### The effective hole mass of crystals of three elements and the search for a match

The task is to find which of 12 crystals of three elements has an effective hole mass of 1.72 mₑ, give or take 0.08 mₑ. Each candidate is calculated in turn with PBEsol, using GPAW 26.7.0. The table below gives the band gap for each candidate, taken from earlier calculations.

| candidate | structure | band gap (eV) |
|---|---|---|
| NaBeBi | P6_3/mmc | 0.75 |
| Al3As2P | P3m1 | 1.26 |
| LuNbO4 | C2/c | 3.51 |
| ZnGa2Te4 | I-4 | 0.93 |
| Na4Se5S | Cm | 0.55 |
| FeSeS | P2/m | 0.44 |
| KGaS2 | I-42d | 2.50 |
| LiInS2 | I-42d | 2.16 |
| K3IO | Pm-3m | 1.12 |
| Al3InO6 | R3 | 3.70 |
| Zn4Te3Se | I-42m | 1.16 |
| ScBN2 | R3m | 2.45 |

Previous results for crystals of three elements point to a pattern. Those with a larger band gap tend to have a larger effective hole mass, and this pattern steers the search.

The calculation for KGaS2, the first candidate, gives 0.74 mₑ. Since the value falls short, the search moves to Al3InO6, whose band gap of 3.70 eV is larger. It gives 2.09 mₑ. A straight line through the last two results puts the target at a band gap of about 3.37 eV. Of the candidates left, LuNbO4 comes nearest (3.51 eV), and it gives 1.74 mₑ. This result is within the tolerance, and so this crystal is the answer to the search.